Runs with GFN1-xTB in tblite 0.8.0 are used to determine the biaxial strain in its plane at which WMoSe4 (single layer) has a minimum direct gap of 1.145 eV, within 0.020 eV. Results can only be obtained for 0, +1.5, +3 and +4.5 %.

The first run, at 0 %, gives 1.642 eV. With the first result too high at an end of the range, only one side of the settings was left to try. Setting +1.5 % came next and yielded 1.457 eV. A straight line through the last two runs reaches the target at about +4.0 %. The nearest available setting is +4.5 %, which gives 1.148 eV. The result is within the tolerance, and no further runs are needed.